Out of 11 crystals with the fluorite structure, we wanted the one whose electronic permittivity is 7.8, give or take 0.1. Each candidate was calculated in turn with PBEsol, using VASP. Earlier calculations give the minimum direct gap for every candidate, listed here:

| candidate | minimum direct gap (eV) |
|---|---|
| CeO2 | 2.1 |
| PbF2 | 4.5 |
| GeF2 | 4.0 |
| MgF2 | 7.0 |
| SrH2 | 2.6 |
| CaF2 | 7.5 |
| BaCl2 | 5.5 |
| CdF2 | 3.4 |
| SrCl2 | 5.3 |
| SrF2 | 7.0 |
| ThO2 | 4.5 |

The choice is guided by earlier results for crystals with the fluorite structure: in those, a larger minimum direct gap mostly came with a lower electronic permittivity.

Starting with BaCl2, the calculated electronic permittivity is 3.0.

That is too low, so the next candidate should have a smaller minimum direct gap: CeO2, with a minimum direct gap of 2.1 eV. It gives 7.8.

This is close enough to the target of 7.8, so the search ends here, after two runs.